Tuning the in-plane stress of AlGaBiAs (I2_12_12_1) by varying the biaxial strain in the (001) plane

This section finds the biaxial strain in the (001) plane that gives AlGaBiAs (I2_12_12_1) an in-plane stress of 1.0 GPa, within 0.2 GPa. All runs used r2SCAN as implemented in VASP 6.6.1. Only -2, -1, +1 and +2 % are available as settings for the runs.

At -1 %, the result is -0.9 GPa. The current result is too low. Because more stretching needs more tensile stress, the search moved to +1 %, which gave 0.9 GPa. The target was 1.0 GPa, and this result is within the tolerance. The search ended after two runs.